Candidate selection for a required band gap among crystals that contain sulfur

The task is to find which of 10 crystals that contain sulfur has a band gap of 2.18 eV, to within 0.10 eV. The band gap is calculated for one candidate at a time with GLLB-SC in GPAW. Before these calculations, all structures had been relaxed using PBE.

Each candidate's mean atomic mass is known in advance, as shown here.

```
candidate,mean atomic mass (u)
Mg2SeS (R3m),39.91
Pb8Te3Se4S (P3m1),149.27
MgCu2SnS4 (I-4),49.79
GaInAg2S4 (I-4),66.07
Zn5Te2Se2S (Cm),77.21
Pb2SeS (Pmm2),131.36
In2SeS (Pmn2_1),85.17
Pb3SeS2 (I4/mmm),127.45
Sr2ZnS3 (Pnma),56.13
TlBiS2 (R-3m),119.37
```

The selection draws on earlier results for crystals that contain sulfur, in which a higher mean atomic mass has mostly been accompanied by a smaller band gap.

First candidate: Pb3SeS2, giving a band gap of 1.13 eV.

The value falls short of the target. We therefore moved to In2SeS, whose mean atomic mass is lower at 85.17 u, and obtained 2.18 eV.

This is the crystal sought, and the search ends after two runs.